## The band gap of crystals that contain tin and a search for a set value

Goal: a band gap of 3.261 eV, within 0.100 eV, among 11 crystals that contain tin. Candidates are calculated singly with r2SCAN in VASP 6.6.1. The geometries are those obtained by relaxing each crystal with PBE.

The following table gives the known mean atomic mass for every candidate.

```
candidate      structure  mean atomic mass (u)
Hf2TiSnO8             P2                    54
Mg3Sn2PbSe3S3         Cm                    71
Ti2SnC          P6_3/mmc                    57
Sr2TiSnO6           I4/m                    44
SiSn3                R3m                    96
Si3Ge3Sn2             Cm                    67
Cs2SnI3BrCl2          Cm                   102
Li2SnPb           P4/mmm                    85
LiAuSn          P6_3/mmc                   108
Sn2SeS            Pmn2_1                    87
Si2SnC3             P3m1                    35
```

Earlier results for crystals that contain tin show that those with a higher mean atomic mass mostly have a smaller band gap. This guides the choice of the next candidate.

We start with Li2SnPb and obtain 0.000 eV.

The value falls short of the target. A crystal with a lower mean atomic mass is next, Sr2TiSnO6 with 44 u, and it gives 3.277 eV.

The match is within the tolerance, so the search over crystals is complete.